This part of the data set asks which of 14 crystals of three elements has a volume per atom of 16.52 Å³, within 1.00 Å³. The volume per atom is calculated for one candidate at a time with r2SCAN in GPAW 26.7.0.

The following table shows the mean atomic mass of all candidates, known in advance.

```
candidate         mean atomic mass (u)
Ge5TeSe4 (C2/m)                  80.66
YGaN2 (P3m1)                     46.66
Al3Ni2Ru (Cmmm)                  49.90
Na4Br3F (Pm-3m)                  43.83
Ru4Si3Sn (R3)                    75.91
Al4As3P (Pm-3m)                  45.46
Pb2TeS (Cm)                     143.51
Cs3BiBr6 (Fm-3m)                108.71
MnAl2O4 (spinel)                 24.70
AgNO3 (R-3c)                     33.97
NbV3C4 (Cmmm)                    36.72
Li2PdI6 (I4/mmm)                 97.97
ZrTi3N4 (Cmmm)                   36.36
LaYN2 (P4/mmm)                   63.96
```

Earlier results for crystals of three elements show that those with a higher mean atomic mass mostly have a larger volume per atom. This guides the choice of candidates.

The search begins with Cs3BiBr6, which gives 48.14 Å³.

To bring the result down, the search picks a crystal with a lower mean atomic mass: MnAl2O4 (24.70 u). It gives 9.92 Å³.

A linear estimate from the last two results places the target near a mean atomic mass of 39.21 u. The closest remaining candidate is NbV3C4, at 36.72 u. It gives 9.58 Å³.

Against the rule of thumb, the result moved away from the target with NbV3C4. The mean atomic mass does not account for everything, so the search goes on. To bring the result up, the search picks a crystal with a higher mean atomic mass: LaYN2 (63.96 u). It gives 16.77 Å³.

With this result the search is complete. It took four runs in total.